I looked among 8 films with (110) faces that contain selenium for an electron affinity of 3.53 eV, within 0.04 eV. The electron affinity was calculated for one candidate after another, with HSE06@PBE in GPAW. The crystal structures come from an earlier relaxation with r2SCAN.

Earlier calculations give the band gap of all candidates, as listed below.

| candidate | crystal structure | film | band gap (eV) |
|---|---|---|---|
| Cd3SeS2(110) | Cmc2_1 | 12.6 Å | 2.3 |
| MgPb2Te2Se(110) | I4mm | 12.6 Å | 1.0 |
| MgSe(110) | zinc blende | 10.5 Å | 3.6 |
| ZrSeS(110) | Imma | 8.0 Å | 1.5 |
| GeSnSe2(110) | Cmc2_1 | 12.5 Å | 1.6 |
| PbSe(110) | rock salt | 8.6 Å | 1.7 |
| Pb7SeS6(110) | C2/m | 8.3 Å | 1.8 |
| LiGaSe2(110) | I-42d | 8.3 Å | 3.4 |

For films with (110) faces that contain selenium, earlier results indicate that a larger band gap mostly goes with a smaller value of electron affinity, and I chose the candidates with this in mind.

For the first candidate, PbSe(110), the electron affinity is 3.38 eV. The result lies below the target, so the next candidate was ZrSeS(110), with a smaller band gap of 1.5 eV. Its result is 4.62 eV. The linear estimate from the last two results is a band gap of about 1.7 eV. Among the remaining crystals, GeSnSe2(110) with 1.6 eV is nearest, and its result is 3.45 eV. Outcome of the search: no crystal found. Judging from the results and the rule I followed, the band gap of the wanted crystal should lie between 1.5 eV and 1.6 eV, yet no remaining candidate has a value there. Closest result: GeSnSe2(110), 3.45 eV.